Finding a target formation energy among crystals that contain indium

The task: find, among 13 crystals that contain indium, one with a formation energy of −0.62 eV/atom, to within 0.09 eV/atom. Each candidate is calculated separately with r2SCAN+rVV10 in the unnamed code.

We already have the mean atomic mass for all candidates. They are listed here.

| candidate | structure | mean atomic mass (u) |
|---|---|---|
| In5SbTe7Se2 | P3m1 | 116 |
| GaIn2N3 | Cmc2_1 | 57 |
| InS | NiAs type | 73 |
| InGe2BiS5 | P3m1 | 70 |
| AlGa2InO6 | R3 | 38 |
| In2Ag3BiO6 | C2/m | 72 |
| AlInS3 | R3c | 48 |
| Sc2GaInO6 | R3 | 37 |
| In4Se3S | R3m | 91 |
| InAg3 | I4/mmm | 110 |
| In4Sb2Te8S | C2/m | 117 |
| InNiCu2 | P4/mmm | 75 |
| Sc6InN7 | C2/m | 34 |

For crystals that contain indium, a higher mean atomic mass mostly means a higher formation energy. We use this to choose the next candidate.

1. The search begins with AlGa2InO6, which gives −2.35 eV/atom.
2. This is too low. So the next crystal should have a higher mean atomic mass. We take In4Se3S, with mean atomic mass 91 u. It gives −0.67 eV/atom.

So this is the crystal we were looking for.